Task: find which of 16 crystals that contain antimony has a density of 8.334 g/cm³, within 0.200 g/cm³. The density is calculated for one candidate at a time with PET-MAD-S 1.6 in UPET.

The mean atomic mass is already known for all candidates and is listed as follows.

```
candidate	mean atomic mass (u)
AlGa3Sb2As2 (Pmm2)	78.69
Al4In2SbAs3P2 (Cm)	62.17
Al3InSb2P2 (Cm)	62.65
AuHgPbSb2 (Cm)	169.66
AlGa4SbAs4 (Imm2)	72.73
Al4SbAs2P (P3m1)	51.31
AlGa2In3Sb6 (P3m1)	103.45
Al4In4SbAs3P4 (R3m)	64.85
In2SbN (R3m)	91.35
ZnSiSbAs (R3m)	72.54
BiSb (wurtzite)	165.37
Pb2SbI (P4/mmm)	165.76
KMgSb (P4/nmm)	61.72
Hg2GeSnSb3P (P1)	123.60
Al5Sb2P3 (Cm)	47.14
BaPtSb (P-6m2)	151.39
```

Earlier results for crystals that contain antimony show that those with a higher mean atomic mass mostly have a higher density. This guides the choice of candidates. The first candidate is Al4In2SbAs3P2. Its density comes out as 4.162 g/cm³. The value falls short of the target. Next is BaPtSb, which has a higher mean atomic mass (151.39 u). Result: 8.447 g/cm³. The search ends here with this crystal. Total: two runs.